The question is this. Which of 14 films with (100) faces has a density of states near the Fermi level of 0.70 states/eV per atom, within 0.02 states/eV per atom? The density of states near the Fermi level is calculated for one candidate at a time, with PBEsol in Quantum ESPRESSO. The mean nearest-neighbour distance of each candidate is known from earlier calculations. The values are listed below.

| candidate | crystal structure | film | mean nearest-neighbour distance (Å) |
|---|---|---|---|
| Mn2CrSe3(100) | Immm | 5.6 Å | 2.521 |
| TaNbAsP(100) | Imm2 | 10.1 Å | 2.486 |
| Rh2IrSn(100) | I4/mmm | 7.9 Å | 2.686 |
| NiAs2(100) | Pnnm | 7.1 Å | 2.280 |
| MnGaNi2(100) | I4/mmm | 3.7 Å | 2.409 |
| BaCoNiAs2(100) | I-4m2 | 5.9 Å | 2.447 |
| LaNi2As2(100) | P4/nmm | 6.3 Å | 2.472 |
| PdPtSi2(100) | Pmn2_1 | 7.1 Å | 2.376 |
| TiSi2(100) | Fddd | 4.8 Å | 2.448 |
| Ca2SiGeB2P2(100) | – | 8 Å, Si at the surface | 2.176 |
| ZrTi3B2C2(100) | – | 9 Å, Zr at the surface | 2.016 |
| HfTiN(100) | Cmmm | 7.0 Å | 2.097 |
| HfNbO4(100) | I-4m2 | 4.0 Å | 1.936 |
| CoNiCu(100) | C2/m | 6.1 Å | 2.450 |

The choice is guided by a trend. For films with (100) faces, those with a larger mean nearest-neighbour distance mostly show a higher density of states near the Fermi level.

The search starts with TiSi2(100), which gives 0.63 states/eV per atom.

Too low. We move to a larger mean nearest-neighbour distance and select TaNbAsP(100), with 2.486 Å. There the value is 0.50 states/eV per atom.

The rule of thumb fails for TaNbAsP(100). Its result lies further from the target. So the mean nearest-neighbour distance is only a partial guide, and the search continues. With the value too low, Rh2IrSn(100) comes next for its larger mean nearest-neighbour distance of 2.686 Å, and it gives 0.89 states/eV per atom.

The last two results define a straight line. It reaches the target at a mean nearest-neighbour distance of about 2.589 Å. Among those left, Mn2CrSe3(100) is closest, at 2.521 Å, and gives 0.69 states/eV per atom.

This is the crystal we were looking for.